This memo records a search among 13 crystals of space group R-3m for a net spin moment per atom of 1.24 μB within 0.09 μB, calculating one candidate at a time with PBE in VASP 6.6.1.

Candidate mean nearest-neighbour distances from earlier calculations are tabulated below.

```json
[
  {"candidate": "Ni3Ir", "mean nearest-neighbour distance (Å)": 2.52},
  {"candidate": "FeAg2O2", "mean nearest-neighbour distance (Å)": 2.27},
  {"candidate": "Sm", "mean nearest-neighbour distance (Å)": 3.77},
  {"candidate": "FeNi", "mean nearest-neighbour distance (Å)": 2.52},
  {"candidate": "Fe4Pt", "mean nearest-neighbour distance (Å)": 2.48},
  {"candidate": "LiMnO2", "mean nearest-neighbour distance (Å)": 2.07},
  {"candidate": "Cr4MoN5", "mean nearest-neighbour distance (Å)": 2.08},
  {"candidate": "Co7AgO8", "mean nearest-neighbour distance (Å)": 2.03},
  {"candidate": "MnCuS2", "mean nearest-neighbour distance (Å)": 2.49},
  {"candidate": "Mn2HN", "mean nearest-neighbour distance (Å)": 1.97},
  {"candidate": "Co3Cu", "mean nearest-neighbour distance (Å)": 2.47},
  {"candidate": "In2Fe3", "mean nearest-neighbour distance (Å)": 2.58},
  {"candidate": "Cr3GeN", "mean nearest-neighbour distance (Å)": 2.08}
]
```

Within crystals of space group R-3m, earlier results link a larger mean nearest-neighbour distance to a larger net spin moment per atom in most cases. The selection relies on this.

Candidate 1: Ni3Ir. Result: 0.57 μB. The last value is too low. Moving to a larger mean nearest-neighbour distance, the next candidate is In2Fe3, with 2.58 Å. It gives 1.26 μB. This crystal is the one sought. The search is complete.